### Screening crystals of four elements for a target effective hole mass

Which of these 10 crystals of four elements has an effective hole mass of 0.21 mₑ, within 0.03 mₑ? I calculated the effective hole mass one candidate at a time with PBEsol in Quantum ESPRESSO.

Here is the band gap for each candidate, taken from earlier calculations.

| candidate | structure | band gap (eV) |
|---|---|---|
| BaSrSi2N4 | Cmc2_1 | 2.787 |
| Zn2Cd4Te5Se | Pmm2 | 0.619 |
| NbAg3Te2S2 | Cmm2 | 1.047 |
| AlGa2InP4 | Amm2 | 1.051 |
| BaMo2PbO8 | I-4 | 3.149 |
| Y3ScGa2N6 | C2/m | 0.843 |
| Sn2Pb4P2O13 | Imm2 | 0.841 |
| SrGaGeH | P3m1 | 0.393 |
| Zr2AuRhSn2 | R3m | 0.926 |
| InSiCN | P3m1 | 1.548 |

Past results on crystals of four elements point one way. A larger band gap usually comes with a larger effective hole mass, and that helps decide what to try.

The first run is for Sn2Pb4P2O13: 0.86 mₑ. That's too high, so next is a crystal with a smaller band gap: SrGaGeH, at 0.393 eV. It gives 0.19 mₑ. This crystal fits the target of 0.21 mₑ. The search ends here.